# Thickness of a hydrogen-capped film with (110) faces required for a target band gap in Si (diamond)

We want to find the thickness of a hydrogen-capped film with (110) faces that brings the band gap of Si (diamond) to 2.076 eV, within 0.060 eV. The band gap is calculated with PBEsol, using Quantum ESPRESSO 7.5. The available settings are limited to 3.8, 5.8, 7.7 and 9.6 Å, and no runs are possible between or beyond them.

The first run, at 7.7 Å, gives 1.100 eV.
The value is too low, and a single run does not indicate the direction. A second run at 5.8 Å therefore follows, and it gives 1.388 eV.
The direction was right, but the step was not large enough. A run further on, at 3.8 Å, gives 2.050 eV.
With this result inside the tolerance, the search for 2.076 eV is complete after three runs.